For SiTe2 (Ibam), the aim is to find the biaxial strain in the (001) plane at which the in-plane stress comes to -0.56 GPa within 0.05 GPa. Calculations with vdW-DF3-opt1, carried out in Quantum ESPRESSO, settle the matter. Runs are possible at no settings other than -1.5, -0.75, +0.75 and +1.5 %, so the question can be answered only to within the spacing of this set.

The search opens with a run at +1.5 %, which gives 0.38 GPa. It is known that more stretching needs more tensile stress. With the current value too high, this fixes the side on which the search must continue, and the run with -0.75 % returned -0.26 GPa. A straight line through the last two runs reaches the target at about -1.80 %. The nearest available setting is -1.5 %, which gives -0.56 GPa. That is close enough to -0.56 GPa, so no further run is needed.